For MgSiN2 (I-42d), the question was which thickness of a film with (110) faces would bring the ionisation energy to 4.979 eV, within 0.020 eV. Runs with PBE in VASP 6.6.1 were made to settle it. Before these calculations, the crystal structures had been relaxed with PBEsol. Runs could be carried out only at 4.9, 8.1, 11.4 and 14.7 Å, so the search was restricted to these settings.

The search started with a run at 11.4 Å, which gave 5.298 eV. As the first value was too high and its trend unknown, a second run was made at 14.7 Å, which gave 5.300 eV. The direction had been wrong. A run at 8.1 Å, on the other side, gave 5.278 eV. The direction was right, though the step was too small. A run at 4.9 Å, further along, gave 4.990 eV. With the result inside the tolerance around the target of 4.979 eV, the search finished after four runs.